Finding a crystal with a given maximum zone-centre phonon frequency without LO shift among crystals of space group I-4 that contain selenium

Our task is to find a crystal. It should have a maximum zone-centre phonon frequency without LO shift of 355.77 cm⁻¹, within 20.00 cm⁻¹. The candidates are 11 crystals of space group I-4 that contain selenium, and we calculate them one by one with PET-OMat-S+D3(BJ) in UPET 0.3.1. The mean atomic mass does not need to be calculated. The table below gives it for every candidate.

| candidate | mean atomic mass (u) |
|---|---|
| TiCu2PbSe4 | 87 |
| Cu2SiPbSe4 | 85 |
| Hg5Te4Se | 159 |
| In4SeC2S | 74 |
| Mg5Te4Se | 71 |
| LiGeBSe4 | 58 |
| Cu2SnPbSe4 | 96 |
| Al4SeC2S | 30 |
| Ga4SeC2S | 52 |
| ZnAlGaSe4 | 68 |
| Cd5Te4Se | 115 |

Earlier work on crystals of space group I-4 that contain selenium gives us a hint. If the mean atomic mass is higher, the maximum zone-centre phonon frequency without LO shift is mostly lower. We follow this hint when choosing.

The search starts at In4SeC2S. There the maximum zone-centre phonon frequency without LO shift is 605.23 cm⁻¹. This result is too high. So we pick a crystal with a higher mean atomic mass. We choose Cd5Te4Se, whose mean atomic mass is 115 u. It gives 175.22 cm⁻¹. A straight line through the last two results puts the target at a mean atomic mass of about 98 u. Of the remaining candidates, Cu2SnPbSe4 comes nearest (96 u), and it gives 214.61 cm⁻¹. This falls short of the target. Next we look for a lower mean atomic mass. We take Cu2SiPbSe4, whose mean atomic mass is 85 u. It yields 364.78 cm⁻¹. That is a match. The crystal meets the target of 355.77 cm⁻¹, and the search ends after four runs.